### Selection among crystals that contain scandium by maximum zone-centre phonon frequency without LO shift

We search 9 crystals that contain scandium for a maximum zone-centre phonon frequency without LO shift of 201 cm⁻¹, allowing a tolerance of 30 cm⁻¹. Each candidate is treated individually with SevenNet 0.13.0 at the SevenNet-0 level.

The following table gives the volume per atom of the candidates, taken from previous calculations.

| candidate | structure | volume per atom (Å³) |
|---|---|---|
| ScInO3 | P2/m | 12.26 |
| LiSc2Rh | Heusler | 17.78 |
| YSc2N3 | P-3m1 | 12.63 |
| LaScTa2O8 | Cm | 13.88 |
| Sc2AgGeN4 | P-6m2 | 13.41 |
| Sc3Si2N3O4 | I-4m2 | 9.69 |
| ScNiBi | half-Heusler | 20.37 |
| Sc2GaInO6 | P-6m2 | 12.39 |
| ScNiGe | P-62m | 15.61 |

The choice of the next candidate is informed by earlier results for crystals that contain scandium, in which the maximum zone-centre phonon frequency without LO shift tends to be lower where the volume per atom is larger.

1. The initial candidate, ScNiGe, returns a maximum zone-centre phonon frequency without LO shift of 233 cm⁻¹.
2. The result being too high, the search proceeds to LiSc2Rh, whose volume per atom of 17.78 Å³ is larger. It returns 326 cm⁻¹.
3. For LiSc2Rh, the value departed from the target against expectation, so the volume per atom alone does not determine the outcome. The search proceeds nonetheless. With the result too high, ScNiBi is selected for its larger volume per atom (20.37 Å³). Its calculated value is 183 cm⁻¹.

With this result, the desired crystal has been found after three runs in total.